ZrTi3Si3Ge (Pm): setting the mean nearest-neighbour distance by biaxial strain in the (001) plane

For ZrTi3Si3Ge (Pm), runs with MACE-MPA-0 in MACE search for the biaxial strain in the (001) plane that brings the mean nearest-neighbour distance to 2.5403 Å, within 0.0040 Å. Runs are possible only at -2.4, -1.2, 0, +1.2 and +2.4 %.

A first calculation at +2.4 % returns 2.5556 Å. The value so far is too high. Since stretching a crystal usually moves its atoms apart, the next run moves to 0 %, which gives 2.5208 Å. Following a straight line through the last two runs leads to about +1.3 %. At +1.2 %, nearest to that, the result is 2.5385 Å. The target of 2.5403 Å is met within the tolerance, and the search is complete after three runs.